## Tuning the volume per atom of Co3S4 (Fd-3m) by varying the biaxial strain in the (001) plane

The question is at which biaxial strain in the (001) plane the volume per atom of Co3S4 (Fd-3m) reaches 14.424 Å³, within 0.040 Å³. I answered it with PET-MAD-S 1.6 calculations in UPET. The set of possible settings is fixed: -2, -1, 0, +1 and +2 %.

The first run is at -1 % and gives 13.910 Å³.
So far the value is too low. The next setting follows from the fact that stretching a crystal usually gives it more volume, which points to +1 %. Its result is 14.265 Å³.
The straight line through the two most recent points crosses the target at about +1.9 %. Running at +2 %, the nearest option, gives 14.438 Å³.
That is within the tolerance, so the search stops here.